# Tuning the lattice parameter a of GaCuO2 (R-3m) by share of Ga replaced by In

This section finds the share of Ga replaced by In at which the lattice parameter a of GaCuO2 (R-3m) comes to 3.202 Å, within 0.020 Å, using calculations with WC in SIESTA 5.4.2. Calculations are available only at 0, 33.3, 66.7 and 100 %.

A first run at 0 % yields 2.983 Å.

At the first setting, which lies at the edge of the range, the value was too low. The search continues on the only side left, with 33.3 %, and the result is 3.090 Å.

A linear estimate from the two latest runs gives about 68 %. Running at 66.7 %, the closest available setting, yields 3.206 Å.

The target is reached within the tolerance, and the search finishes here.

All the runs described above are collected in the following table, in the order they were carried out.

| share replaced (%) | a (Å) |
|---|---|
| 0 | 2.983 |
| 33.3 | 3.090 |
| 66.7 | 3.206 |